Which of these 13 crystals that contain copper has an elastic constant C11 of 231.49 GPa, within 6.00 GPa? I calculated the elastic constant C11 one candidate at a time with PET-OMAD-S in UPET. Here is the volume per atom for each candidate, taken from earlier calculations.

| candidate | structure | volume per atom (Å³) |
|---|---|---|
| LiCuRhBi | F-43m | 15.65 |
| CaCu5 | P6/mmm | 14.48 |
| Ti2ZnCuSi4 | P-4m2 | 13.55 |
| In3Cu2 | P-3m1 | 18.92 |
| ZnCuSe2 | R3m | 20.96 |
| GaCuO2 | R-3m | 10.91 |
| YCu5 | P6/mmm | 14.29 |
| Cu3Au | Cu3Au type | 12.78 |
| CuAuSn2 | R3 | 20.44 |
| InTlCu2Se4 | I-4 | 24.59 |
| Ta2CuRu | P4mm | 15.07 |
| LiCuAg2Se2 | P-6m2 | 16.45 |
| TiCu | R-3m | 13.78 |

Past results on crystals that contain copper point one way. A larger volume per atom usually comes with a lower elastic constant C11, and that helps decide what to try.

I started with CuAuSn2, which gives an elastic constant C11 of 110.02 GPa. Too low. Going to a smaller volume per atom, I picked Ti2ZnCuSi4 (13.55 Å³), which gives 227.43 GPa. So Ti2ZnCuSi4 it is, with 227.43 GPa, close enough to 231.49 GPa. That took two runs.